Controlling the volume per atom of Ni3Pt3SiGe2 (Pm) by biaxial strain in the (001) plane

At what biaxial strain in the (001) plane does the volume per atom of Ni3Pt3SiGe2 (Pm) reach 13.647 Å³ within 0.020 Å³? Runs with PET-OMat-S in UPET 0.3.1 settle this. Calculations are available only at -4.5, -3, -1.5 and 0 %, so the answer must be chosen from these settings.

The first run, at −4.5 %, gives 13.366 Å³.

Because stretching a crystal usually gives it more volume, a value that is too low calls for a move to −3 %. That setting gives 13.506 Å³.

From a linear estimate based on the last two runs, the target should lie near −1.5 %. The run at −1.5 %, the nearest available setting, gives 13.650 Å³.

The result is within the tolerance, which ends the search after three runs.